### SrCaHf2O6 (P4/mmm): adjusting pressure to reach a wanted volume per atom

For SrCaHf2O6 (P4/mmm), we look for the pressure that brings the volume per atom to 13.618 Å³, allowing a tolerance of 0.040 Å³. Each run is a calculation with PBE in CP2K. It is worth stating the constraint explicitly: the only settings available for runs are 0, 3, 6 and 12 GPa.

We begin at 0 GPa and obtain 13.861 Å³. The value so far is too high. Since pressure lowers the volume per atom, the next setting should lie on the side this indicates, and so we take 6 GPa, which gives 13.391 Å³.

A linear estimate from the last two runs puts the target at roughly 3.1 GPa. The nearest setting is 3 GPa, which gives 13.616 Å³. This is within the tolerance, and the search is complete after three runs.